**Finding the biaxial strain in the (001) plane at which Sc2SiGeO7 (Cm) reaches a target density**

Calculations with PET-OMat-S in UPET are used to find the biaxial strain in the (001) plane that brings the density of Sc2SiGeO7 (Cm) to 3.67 g/cm³, within 0.01 g/cm³. Calculations can be done at -1.6, -0.8, 0, +0.8 and +1.6 % and at no other setting.

The first value, obtained at −1.6 %, is 3.76 g/cm³.

It is known that stretching a crystal usually lowers its density. With the current value too high, the search continues at −0.8 %, which yields 3.73 g/cm³.

A linear estimate from the last two runs puts the target at about +0.80 %. The nearest available setting, +0.8 %, gives 3.67 g/cm³.

The result lies close enough to 3.67 g/cm³, so the search stops after three runs.